At which strain along [110] under uniaxial stress does SrSe (rock salt) attain a band gap of 2.072 eV, to within 0.006 eV? This was determined from PBE calculations performed with FLEUR. All structures used here were relaxed beforehand with PBEsol. Calculations are available only at the following settings: -2.4, -1.6, -0.8 and 0 %.

The search started at 0 % with a result of 2.148 eV.

A value above the target at the limiting setting restricted the search to the settings on the opposite side. Accordingly, −0.8 % was chosen for the second run, and it gave 2.111 eV.

Drawing a straight line through the two most recent runs gives an estimate of about −1.64 %. The nearest setting available is −1.6 %, which yields 2.072 eV.

This agrees with the target of 2.072 eV within the tolerance, and the search ends after three runs.